In this example, runs with rev-vdW-DF2 in VASP 6.6.1 are made at different settings of biaxial strain in the (010) plane until the density of BN (Fmm2) lies within 0.01 g/cm³ of 2.14 g/cm³. Runs can be carried out at 0, +1.5, +3 and +4.5 %, and at no other setting.

The search starts at +3 %. The result there is 2.17 g/cm³. So far the value is too high. It is known that stretching a crystal usually lowers its density. The search therefore moves to +4.5 %, with the result 2.10 g/cm³. The search ends without a match. Between the neighbouring settings +3 % and +4.5 % the result passes the target of 2.14 g/cm³, yet both results lie outside the tolerance. +3 % comes closest, at 2.17 g/cm³. Linear interpolation puts the target at about +3.6 %.